Selection of a crystal with a chosen Young's modulus from crystals that contain oxygen

Among 8 crystals that contain oxygen, one is sought whose Young's modulus equals 250.0 GPa to within 8.0 GPa. Candidates are calculated one by one with PBEsol in VASP 6.6.1. Earlier calculations give the formation energy for every candidate. The values are as follows.

```
candidate	structure	formation energy (eV/atom)
Na2NbSbO6	R-3	-2.14
BaLi2Ta2O7	I4/mmm	-2.88
TlNO3	R3m	-0.65
Na6SO5	P3	-1.07
Ti2N2O	Cc	-1.97
TiGe3N4O2	P1	-0.95
SrMoO3	cubic perovskite	-2.54
Sr2ScNbO6	Fm-3m	-3.23
```

For crystals that contain oxygen, earlier results indicate that the Young's modulus is mostly lower where the formation energy is higher. This serves as a guide.

The search starts with Na2NbSbO6, which gives 179.8 GPa. To raise the value, a candidate with a lower formation energy is taken: BaLi2Ta2O7, at -2.88 eV/atom. The result is 198.8 GPa. A value below the target calls for a lower formation energy. The choice is Sr2ScNbO6, whose formation energy is -3.23 eV/atom, and its result is 242.4 GPa. This crystal is the one sought, and the search ends.